### Search over biaxial strain in the (001) plane for a chosen density in MnFeNi6 (P4/mmm)

The density of MnFeNi6 (P4/mmm) is to be brought to 9.000 g/cm³ (tolerance 0.006 g/cm³) by varying the biaxial strain in the (001) plane. Each run uses PBEsol in VASP. Settings that can be run are limited to -0.5, 0, +0.5 and +1 %.

First run at 0 %: 8.955 g/cm³. With the value too low, -0.5 % is taken next, since stretching a crystal usually lowers its density. Obtained: 8.996 g/cm³. That meets the target 9.000 g/cm³ within tolerance. Search stopped after two runs.